This search goes through 8 crystals that contain nitrogen to find one with a minimum direct gap of 2.38 eV within 0.20 eV. Candidates are calculated one by one using rSCAN in VASP. Structure relaxation was done beforehand, using PBEsol.

Before starting, here is the mean atomic mass of every candidate, taken as known.

```
candidate	mean atomic mass (u)
Al2Ga2PN3 (Pm)	33.30
BN (zinc blende)	12.41
Ge3N4 (P6_3/m)	39.13
Ge3Sn3N8 (R-3m)	49.01
Si3N4 (I-43d)	20.04
ScAlN2 (R-3m)	24.99
Rb2Zr2Au2PN3 (Fmm2)	82.03
Ge3Sn3N8 (P-6)	49.01
```

Among crystals that contain nitrogen, a higher mean atomic mass mostly goes with a smaller minimum direct gap, according to earlier results. That helps us decide which candidate to try.

The search begins with Al2Ga2PN3. Its minimum direct gap is 0.25 eV. Since the result is too low, the next candidate should have a lower mean atomic mass. We take BN (12.41 u) and get 9.53 eV. The last two results give a linear estimate of about 28.51 u for the mean atomic mass. Of the crystals still left, ScAlN2 is closest at 24.99 u. Its result is 3.04 eV. The search stops here with no hit. Judging from the results and the selection rule, the mean atomic mass of the wanted crystal should lie between 24.99 u and 33.30 u, and no candidate left on the list has a mean atomic mass in that window. For reference, the nearest value came from ScAlN2: 3.04 eV.